Screening of crystals of space group P-43m for a target minimum direct gap

A search is made among 11 crystals of space group P-43m for a minimum direct gap of 4.300 eV, within 0.200 eV. One candidate at a time is calculated, with PBE in ABINIT.

The candidates and their volume per atom, taken from earlier calculations:

```
candidate  volume per atom (Å³)
GaIn3P4                    25.0
Mg3ZnTe4                   33.3
GaB3P4                     13.8
NaLi7O4                     9.2
Al4Sb3As                   28.4
ZrHf3O8                    11.2
Si3SnC4                    11.8
Si3Ge5                     22.4
Al3InAs4                   24.9
Hf3SnO8                    11.3
ZnCd3Se4                   28.1
```

Earlier results for crystals of space group P-43m show that those with a larger volume per atom mostly have a smaller minimum direct gap. This was used to guide the choice. For Hf3SnO8, taken first, the minimum direct gap is 3.861 eV. The value lies below the target. A smaller volume per atom is therefore sought, and NaLi7O4, at 9.2 Å³, gives 4.410 eV. The search is complete after two runs: NaLi7O4 gives 4.410 eV.